## Search over biaxial strain in the (0001) plane for a chosen band gap of ScBO3 (R-3c)

A band gap of 5.361 eV, within 0.020 eV, is targeted for ScBO3 (R-3c) by varying the biaxial strain in the (0001) plane. All runs were made in VASP 6.6.1 with mBJ. Prior to these calculations, the geometries were relaxed using another method, PBE. Apart from 0, +1.2, +2.4 and +3.6 %, no settings are accessible to the runs.

Starting at 0 %, the result is 5.436 eV. The first run was made at an extreme of the available settings, and its result was too high. Only settings on one side therefore remain, so +1.2 % was tried next. This gave 5.351 eV. With this, the tolerance is satisfied and the search was stopped.